Biaxial strain in the (0001) plane as a means of setting the mean nearest-neighbour distance of ScInN2 (R-3m)

At which biaxial strain in the (0001) plane does the mean nearest-neighbour distance of ScInN2 (R-3m) come to 2.2661 Å, to within 0.0020 Å? Calculations with PBE in CP2K 2026.2 are used to answer this. Calculations are available only at the following settings: -2, -1, 0, +1 and +2 %.

A first calculation at 0 % returns 2.2895 Å. So far the result is too high. It is known that stretching a crystal usually moves its atoms apart. The search therefore moves to −2 %, which yields 2.2661 Å. This is close enough to the target of 2.2661 Å to satisfy the tolerance. The search therefore ends, having required two runs.